Which of 13 crystals that contain phosphorus has a c-axis thermal expansion coefficient at 300 K of 17.9 ×10⁻⁶/K, within 0.7 ×10⁻⁶/K? Calculations with PBEsol in VASP are run for one candidate at a time. For each candidate, earlier calculations provide the shear modulus. They are summarised below.

\begin{tabular}{lrr}
\hline
candidate & structure & shear modulus (GPa) \\
\hline
K4HgP2 & R-3m & 9.0 \\
InBP2 & R3m & 42.7 \\
NaZnP & P4/nmm & 29.0 \\
YPO4 & I4\_1/amd & 63.9 \\
InBPN & R3m & 76.0 \\
NaSrP & P-62m & 30.6 \\
GaInAsP & R3m & 36.5 \\
VP & NiAs type & 114.4 \\
AlGa2P3 & P3m1 & 50.4 \\
LaPO4 & I4\_1/amd & 37.7 \\
KSnP & P6\_3mc & 20.1 \\
GaTlAsP & R3m & 32.4 \\
LiBeP & P4/nmm & 45.5 \\
\hline
\end{tabular}

Among crystals that contain phosphorus, a higher shear modulus mostly goes with a smaller value of the c-axis thermal expansion coefficient at 300 K, according to earlier results. The search uses this relation. The first candidate is VP. Its c-axis thermal expansion coefficient at 300 K comes out as 3.6 ×10⁻⁶/K. Since the result is too low, a candidate with a lower shear modulus is chosen. YPO4 has a shear modulus of 63.9 GPa and gives 5.2 ×10⁻⁶/K. This result is too low. A crystal with a lower shear modulus is taken next. This is KSnP, with a shear modulus of 20.1 GPa, and it gives 26.7 ×10⁻⁶/K. A linear estimate from the last two results places the target near a shear modulus of 38.0 GPa. The closest remaining candidate is LaPO4, at 37.7 GPa. Its result is 5.0 ×10⁻⁶/K. Drawing a straight line through the two latest results gives a shear modulus of roughly 27.2 GPa. Among those left, NaZnP lies nearest, at 29.0 GPa. It yields 21.8 ×10⁻⁶/K. Fitting a straight line through the last two results points to a shear modulus of about 31.0 GPa. NaSrP is the closest candidate left, at 30.6 GPa, and gives 18.2 ×10⁻⁶/K. At 18.2 ×10⁻⁶/K, the value for NaSrP is close enough to 17.9 ×10⁻⁶/K. The search is complete after six runs.